Finding the pressure that gives PbTiO3 (cubic perovskite) the wanted volume per atom

Problem: at which pressure does the volume per atom of PbTiO3 (cubic perovskite) reach 12.1 Å³, to within 0.1 Å³? We answer this with PBE calculations in VASP. Keep in mind that calculations are available only at 0, 3, 6 and 12 GPa, so the answer has to be one of these settings.

At 12 GPa, the first calculation yields 11.8 Å³.

So far the result is too low. Recall that pressure lowers the volume per atom. Following that, we try 6 GPa next and obtain 12.1 Å³. This meets the target of 12.1 Å³ within the tolerance, so no further runs are needed.